**Finding the pressure that gives H4CSN2 (Pnma) a target minimum direct gap**

This search looks for the pressure at which H4CSN2 (Pnma) reaches a minimum direct gap of 3.385 eV, within 0.020 eV. I ran the calculations with r2SCAN+D4 in the unnamed code. Only the settings 0, 2, 4, 6 and 8 GPa are open to me for calculations.

I started at 0 GPa and obtained 3.755 eV. I started at the end of the available range and got a value that was too high. That leaves only the settings on one side, and I continued with 2 GPa, which gave 3.604 eV. From a straight line through the last two runs I expected the target near 4.9 GPa. The run at 4 GPa, the nearest setting, gave 3.461 eV. A straight line through the last two runs reaches the target at about 5.1 GPa. The nearest available setting is 6 GPa, which gave 3.375 eV. The result lies within the tolerance of the target, so no further runs are needed.